**Tuning the minimum direct gap of SrS (rock salt) by biaxial strain in the (111) plane**

To find the biaxial strain in the (111) plane at which SrS (rock salt) had a minimum direct gap of 3.065 eV, within 0.004 eV, a series of LDA calculations was run in PySCF 2.15.1. Before these calculations, the structures had been relaxed using PBEsol. Only the settings 0, +1.5, +3 and +4.5 % were available for the runs.

A first run was made at +4.5 % and gave 2.879 eV. Since the first run was at the limit of the range and gave too low a value, every remaining candidate lay on one side of it. The following run used +1.5 % and returned 3.054 eV. The last step had gone the right way but not far enough, so the next run was made further on, at 0 %. It gave 3.065 eV. This was within the tolerance, and the search ended there.